The question here is at which biaxial strain in the (001) plane the transverse speed of sound of ScAlN2 (P4/nmm) reaches 6.11 km/s, within 0.02 km/s. We answer it with calculations using PBEsol in Quantum ESPRESSO. Calculations are available only at the following settings: 0, +0.8, +1.6 and +2.4 %.

The first run, at 0 %, gives 6.42 km/s. The first run was made at an extreme setting, and the result was above the target. Only one side of the range is left to try. With +1.6 % the value is 6.23 km/s.

A straight line through the last two runs reaches the target at about +2.61 %. The nearest setting available is +2.4 %, which gives 6.11 km/s. The result lies within the tolerance, and no further runs are needed.